This section looks for the pressure at which the mean nearest-neighbour distance of KCdCO3F (P-6m2) comes to 1.746 Å (to within 0.002 Å). The calculations use PBEsol in VASP. Calculations can be run only at the following settings: 0, 1.5, 3 and 6 GPa.

A first calculation at 0 GPa yields 1.763 Å. As things stand the result is too high. We know that pressure usually brings the atoms closer together, and this points towards 1.5 GPa. That setting gives 1.754 Å. Drawing a straight line through the last two results, we expect the target at about 2.8 GPa. The nearest setting we can use is 3 GPa. It gives 1.746 Å. The value lies inside the tolerance, so the search finishes with three runs.